We look for the strain along [110] under uniaxial stress that gives V3Co (Pm-3n) a density of 7.104 g/cm³, within 0.006 g/cm³. Each run is an r2SCAN calculation in the unnamed plane-wave code. Runs were possible at a fixed set of settings only. These were 0, +1, +2 and +3 %.

The first run is at 0 %. It gives 7.153 g/cm³. It is known that stretching a crystal usually lowers its density. With the value too high, the search turns to +1 %. The result there is 7.123 g/cm³.

A linear estimate from the last two results points to about +1.6 %. We run the closest setting, +2 %, and get 7.093 g/cm³. The search ends without a match. The target of 7.104 g/cm³ lies between the results for +1 % and +2 %, two neighbouring settings. Neither result is within the tolerance. The closest is +2 %, with 7.093 g/cm³. A straight line between the two results reaches the target at about +1.6 %.